**Finding the strain along [110] under uniaxial stress that gives Sc2PCl3 (P4/mmm) the wanted mean nearest-neighbour distance**

This section looks for the strain along [110] under uniaxial stress that brings the mean nearest-neighbour distance of Sc2PCl3 (P4/mmm) to 2.544 Å within 0.001 Å. Each run is a PW91 calculation in SIESTA. Calculations are limited to this set: -1.5, 0, +1.5 and +3 %.

Our starting point is 0 %, with a result of 2.541 Å. It helps to remember that stretching a crystal usually moves its atoms apart. Our value is too low, so +3 % is the next setting on the right side, and it gives 2.547 Å. From the last two runs, a linear estimate puts the target at roughly +1.5 %. We run at +1.5 %, as close as we can get, and obtain 2.544 Å. The result lies within the tolerance, which completes the search.

The following table gives each run mentioned so far, in the order in which it was made.

```
strain (%)  mean nearest-neighbour distance (Å)
0                                         2.541
3                                         2.547
1.5                                       2.544
```